Which of these 12 crystals of space group Fm-3m has a volume per atom of 12.958 Å³, within 0.800 Å³? We calculate the volume per atom for one candidate at a time, using PET-OMat-S+D3(BJ) in UPET 0.3.1.

Here is the mean atomic mass of each candidate, which is already known:

| candidate | mean atomic mass (u) |
|---|---|
| Ba2InBiO6 | 69 |
| Cs2LiYCl6 | 57 |
| K3InCl6 | 44 |
| Sr2ZrTiO6 | 41 |
| Cs2HfCl6 | 73 |
| Sr2VGaO6 | 39 |
| Cs2AgBiCl6 | 80 |
| Sr2TaGaO6 | 52 |
| Ba2YNbO6 | 55 |
| Ba2ZrTiO6 | 51 |
| Sr2CdWO6 | 57 |
| BaSrHf2O6 | 68 |

Earlier results for crystals of space group Fm-3m show that those with a higher mean atomic mass mostly have a larger volume per atom. We use this to guide our choice. We begin with Cs2AgBiCl6, and the result is 31.439 Å³. The value is above the target. We move to a lower mean atomic mass and pick Ba2ZrTiO6, with 51 u, which gives 13.839 Å³. Since the result is too high, the next candidate should have a lower mean atomic mass. We take K3InCl6 (44 u) and get 31.671 Å³. K3InCl6 moved us away from the target, which the rule of thumb did not predict. This shows that the mean atomic mass is only part of the story. We continue the search. To bring the value down, we go to a crystal with a lower mean atomic mass: Sr2VGaO6, at 39 u. This gives 11.630 Å³. If we draw a straight line through the last two results, the target falls at a mean atomic mass of about 39 u. The closest remaining candidate is Sr2ZrTiO6 (41 u), which gives 13.100 Å³. This is the one we were after, with the target of 12.958 Å³ met, and the search ends after five runs.